# Searching crystals of space group Pmmm for a target density

Search over 12 crystals of space group Pmmm for a density of 2.18 g/cm³, within 0.20 g/cm³. One PBE calculation per candidate, run in VASP. Already available for all candidates is the mean atomic mass:

| candidate | mean atomic mass (u) |
|---|---|
| BN | 12.41 |
| PdPtSe2 | 114.86 |
| Rb | 85.47 |
| TiB5 | 16.99 |
| SrC4 | 27.13 |
| GaSbTe2S | 95.75 |
| NaTaO2 | 58.98 |
| LiTaO2 | 54.97 |
| TaSnBr | 126.52 |
| BP | 20.89 |
| MgZn2TeS2 | 57.80 |
| Si4O | 25.67 |

For crystals of space group Pmmm, earlier results link mean atomic mass and density: where the mean atomic mass is higher, the density is mostly higher as well. This sets the order of the search.

The search starts at BP, which gives a density of 1.67 g/cm³.

Below target. Next is SrC4, with a higher mean atomic mass of 27.13 u: 4.08 g/cm³.

Too high, so a crystal with a lower mean atomic mass is next: Si4O (mean atomic mass 25.67 u). It gives 2.34 g/cm³.

This crystal matches the target within the tolerance, which ends the search after three runs.